The question addressed here is what biaxial strain in its plane gives PtO2 (single layer) an electron affinity of 5.693 eV, allowing a deviation of 0.010 eV. It is answered by calculations with PW91 in SIESTA. Results can be obtained at -1.6, -0.8, 0, +0.8 and +1.6 %, but not at intermediate or further settings.

Starting at -1.6 %, the calculation returns 5.467 eV. The value from the first run, taken at an end of the range, was too low. Since the search cannot go further in that direction, it proceeds to -0.8 %, where the value is 5.513 eV.

The last two runs, joined by a straight line, point to approximately +2.33 %. At +1.6 %, the closest available setting, the value is 5.694 eV. The tolerance is satisfied with this run, which concludes the search after three runs.